Calculations with LDA in CP2K 2026.2 were run to find the share of Si replaced by C that brought the lattice parameter a of Si (Ia-3) to 4.890 Å within 0.100 Å. No runs could be made outside the settings 0, 12.5, 50, 75 and 100 %.

The first run, at 50 %, gave 5.377 Å. Too high. A further run at 100 % was made to establish the direction and returned 4.426 Å. A straight line through the last two runs reached the target at about 76 %. The nearest available setting was 75 %, which gave 4.874 Å. This was within the tolerance, and the search ended after three runs.